# Adjusting the share of Se replaced by S until CdSe (zinc blende) has the wanted volume per atom

The question is at which share of Se replaced by S the volume per atom of CdSe (zinc blende) reaches 28.3 Å³, within 0.2 Å³. I answer it with PBEsol calculations in VASP. The available runs cover 0, 25, 50, 75 and 100 %, with nothing in between.

I start at 75 % and get 25.6 Å³.

The value is too low. With only one run I cannot tell the direction, so I try 50 % next and get 26.5 Å³.

The last step goes the right way but not far enough, so I move on to 0 %. It gives 28.2 Å³.

That is within the tolerance, and the search stops here.